Here's the question. At what biaxial strain in the (001) plane does the mean nearest-neighbour distance of La4ZnHgSe8 (I-4) reach 2.7337 Å, within 0.0010 Å? We answer it with PBE calculations in Quantum ESPRESSO. We can't pick any setting we like. We can run at -2, -1, 0, +1 and +2 %, and only there.

We start at −1 %. That gives 2.7278 Å. The last value was too low. We know stretching a crystal usually moves its atoms apart. That tells us the side to search. +1 % is next, and it gives 2.7419 Å. A linear estimate from the last two runs says about −0.2 %. Closest available is 0 %. It gives 2.7344 Å. That is within the tolerance. We stop here.